# Adjusting the biaxial strain in the (0001) plane to obtain a target mean nearest-neighbour distance for HfAl2CdO6 (P-3m1)

We searched for the biaxial strain in the (0001) plane that brought the mean nearest-neighbour distance of HfAl2CdO6 (P-3m1) to 1.912 Å, within 0.001 Å, using PET-MAD-S 1.6 calculations performed with UPET 0.3.1. The grid of settings comprised -1.5, 0, +1.5 and +3 % only.

The first run, at +1.5 %, gave 1.908 Å.

The value obtained so far was too low. Since stretching a crystal usually moves its atoms apart, the next run used +3 %, which gave 1.912 Å.

The search was thus concluded at +3 %, with a value of 1.912 Å after two runs.